To find, among 10 crystals that contain copper, the one with a density of 5.2 g/cm³, within 0.1 g/cm³, I calculated the candidates one by one using PET-OMAD-S+D3(BJ) in UPET.

For every candidate the mean atomic mass was already available, as the table below shows.

| candidate | structure | mean atomic mass (u) |
|---|---|---|
| CuBr | zinc blende | 71.7 |
| Cu4BrCl3 | P-43m | 55.1 |
| Cu2ZnSnSe4 | I-4 | 78.4 |
| Cu2Se | Pn-3m | 68.7 |
| CuSbTe2 | Pnma | 110.1 |
| CuInS2 | I-42d | 60.6 |
| GaCuTeS | R3m | 73.2 |
| AlCuSe2 | I-42d | 62.1 |
| AlCuSi2N4 | I-4 | 25.3 |
| ZnCu2SnSe3S | P1 | 72.5 |

Earlier results for crystals that contain copper show that those with a higher mean atomic mass mostly have a higher density, and I used this to guide the choice. My first choice was CuInS2, and its density turned out to be 5.0 g/cm³. This was too low, which called for a higher mean atomic mass. I chose Cu2Se at 68.7 u, and the result was 5.2 g/cm³. That matches 5.2 g/cm³, so this crystal is the one the search was after.